Among 9 crystals of four elements, one with a formation energy of -1.647 eV/atom, within 0.100 eV/atom, is sought. Candidates are calculated one at a time with SevenNet-0+D3(BJ) in SevenNet 0.13.0. The following values of mean nearest-neighbour distance for the candidates come from earlier calculations.

```
candidate,structure,mean nearest-neighbour distance (Å)
ZrHfTi2O8,I-4,1.903
AlGaIn2S6,P-6m2,2.431
ScGa2InO6,R3,1.987
KScHf2O6,Amm2,2.097
YScAl2O6,P2_1/c,1.840
LaAl2BiO6,R32,2.011
SbAsTe2S,R3m,2.840
AlIn2PN2,Cm,2.079
Sr2CaTeO6,C2/m,2.093
```

Among crystals of four elements, a larger mean nearest-neighbour distance mostly goes with a higher formation energy, according to earlier results. The choice of candidate follows this. The first calculation, for SbAsTe2S, gives -0.142 eV/atom. Since the value is too high, AlGaIn2S6 follows, with its smaller mean nearest-neighbour distance of 2.431 Å. The result is -0.746 eV/atom. Too high, so the search moves to a smaller mean nearest-neighbour distance. KScHf2O6, at 2.097 Å, gives -3.227 eV/atom. The results and the rule behind the search point to a mean nearest-neighbour distance between 2.097 Å and 2.431 Å, and none of the untried candidates lies within that range. Of the crystals computed in three runs, AlGaIn2S6 came closest, at -0.746 eV/atom.